We look for the biaxial strain in the (0001) plane that gives Al2SeS (R3m) a minimum direct gap of 2.39 eV, within 0.03 eV, using PBE+D4 calculations in CP2K 2026.2. For this exercise, the available settings are limited to -1.2, 0, +1.2 and +2.4 %.

At 0 %, the first run gives 2.32 eV.
At this point the result is too low, but one run cannot show the direction. A second run at -1.2 % yields 2.39 eV.
The target of 2.39 eV is now met within the tolerance, and the search is complete.